Target lattice parameter c for NbB2 (P6/mmm) and the pressure that yields it

Target: a lattice parameter c of 3.308 Å for NbB2 (P6/mmm), within 0.002 Å. The pressure is varied. Runs use r2SCAN in the unnamed plane-wave code. Runs are available only at 0, 2, 4 and 6 GPa.

The first run is at 2 GPa. It gives 3.311 Å. The value so far is too high. Since pressure usually shortens the lattice parameters, the next setting is 6 GPa. It gives 3.294 Å.

Since the target falls between the runs at 2 GPa and 6 GPa, 4 GPa is tried next. It gives 3.302 Å. The search ends without a match. 2 GPa and 4 GPa are neighbours, and 3.308 Å falls between their results. Neither is close enough. Closest: 2 GPa at 3.311 Å. Linear interpolation puts the target near 2.7 GPa.